Which of 12 crystals of space group Cmmm has a transverse speed of sound of 2.238 km/s, within 0.090 km/s? To answer this, we run SevenNet-0 calculations in SevenNet, one candidate at a time.

Each candidate's volume per atom is known from earlier calculations. The values are as follows.

```
candidate    volume per atom (Å³)
Fe2CoPt                     12.52
La4TeSO4                    21.33
YAlIn2N4                    12.31
ThWB4                       11.45
ScNbO4                      12.34
TaV2MoO8                    11.33
V5Ir                        13.59
YbPd4Pt                     18.22
Zn2CdCo6Si3                 12.04
ScAlIn2N4                   11.69
ZrTaMo                      18.70
SiGe2SnO8                    9.98
```

Among crystals of space group Cmmm, a larger volume per atom mostly goes with a lower transverse speed of sound, according to earlier results. This guides which candidate I pick next.

We begin the search with ScNbO4. Its transverse speed of sound comes out as 4.090 km/s. Because the result is too high, we move to a larger volume per atom and choose ZrTaMo (18.70 Å³). Its result is 1.260 km/s. With the result below the target, we turn to a smaller volume per atom. The candidate V5Ir has a volume per atom of 13.59 Å³ and gives 2.276 km/s. The result falls within the tolerance, so this is the crystal the search is after.